Runs with PBE in ABINIT are used to find the share of Ti replaced by Hf at which ZrTi3O8 (C2/m) has a formation energy of -3.25 eV/atom, to within 0.02 eV/atom. Calculations are available only at the following settings: 0, 33.3, 66.7 and 100 %.

A first calculation at 100 % gives -3.44 eV/atom.

The first run was made at a setting at one end of the range, and its value was too low, so only settings on one side remain. The next run therefore uses 33.3 %, which gives -3.20 eV/atom.

The target is enclosed by the runs at 33.3 % and 100 %, so the search moves to 66.7 %. This gives -3.31 eV/atom.

The target of -3.25 eV/atom is bracketed by the neighbouring settings 33.3 % and 66.7 %, but neither result lies within the tolerance. The closest is 33.3 %, which gives -3.20 eV/atom. A linear interpolation between the two results suggests that the target would be reached at around 48 %. No setting is therefore selected.

The complete record of these runs follows, arranged in the order in which they were performed.

\begin{tabular}{lr}
\hline
share replaced (\%) & formation energy (eV/atom) \\
\hline
100 & -3.44 \\
33.3 & -3.20 \\
66.7 & -3.31 \\
\hline
\end{tabular}